At which share of Ti replaced by Ge does the formation energy of TiO2 (P6_222) come to −3.0110 eV/atom, within 0.0700 eV/atom? Calculations with PBEsol in VASP are used to answer this. Runs are possible at 0, 33.3, 66.7 and 100 % only, so the answer has to be one of these settings.

The first run, at 33.3 %, gives −2.5896 eV/atom. The result lies above the target. To find out which way to move, the next run is made at 0 %, which gives −3.0384 eV/atom. Here the target of −3.0110 eV/atom is met within the tolerance, after two runs in total. By interpolating between the runs, the setting that gives exactly −3.0110 eV/atom comes to about 2.0 %.